The aim is to find, among 9 crystals of space group P-43m, a crystal whose density is 7.177 g/cm³ within 0.200 g/cm³. We use PET-OMAD-S in UPET and calculate one candidate at a time.

Below, each candidate is shown with its mean atomic mass, which is known beforehand.

| candidate | mean atomic mass (u) |
|---|---|
| Hg4TeS3 | 128 |
| Sc4NiPd3Sb4 | 87 |
| Si7Ge | 34 |
| Y3ScNi4Bi4 | 115 |
| Zn4TeS3 | 61 |
| Cd4TeS3 | 84 |
| NbAg3S4 | 68 |
| Zr3HfNi4Sn4 | 97 |
| B4AsN3 | 20 |

In earlier results for crystals of space group P-43m, a higher mean atomic mass usually came with a higher density. The search makes use of this. The first candidate is Zr3HfNi4Sn4, and its density comes out as 8.660 g/cm³. Too high, so we pick a lower mean atomic mass. For NbAg3S4, with 68 u, we get 4.284 g/cm³. A linear estimate from the last two results places the target near a mean atomic mass of 87 u. The closest remaining candidate is Sc4NiPd3Sb4, with 87 u. It gives 7.164 g/cm³. This is the crystal we were after, which ends the search after three runs.